This section determines the biaxial strain in the (0001) plane that brings the band gap of Mo2SeS3 (R3m) to 0.752 eV, to within 0.005 eV, using PBE+D3(BJ) as implemented in VASP 6.6.1. Calculations are available only at the settings -3, -2, -1 and 0 %.

The first run, at 0 %, gives 0.688 eV.

The result of the first run, made at an end of the range, is too low. Only settings on one side are left, and -2 % comes next, giving 0.749 eV. That result is within the tolerance, and the search is complete after two runs.